For GaCd2AgS4 (I-42m), the aim is to locate the share of S replaced by Se at which the band gap equals 0.487 eV within 0.030 eV. The runs below were done with LDA in Quantum ESPRESSO 7.5. The geometries are taken from an earlier relaxation carried out with r2SCAN. Calculations for this entry are available only at 0, 25, 50, 75 and 100 %.

The opening run is made at 25 % and comes out at 0.592 eV. The value is too high so far, and with a single data point the direction is not yet known. The second run, at 0 %, comes out at 0.738 eV. By a linear estimate from the last two runs, the target should lie near 43 %. Using the closest available setting, 50 %, gives 0.473 eV. This meets the target of 0.487 eV within the tolerance, and the search is complete.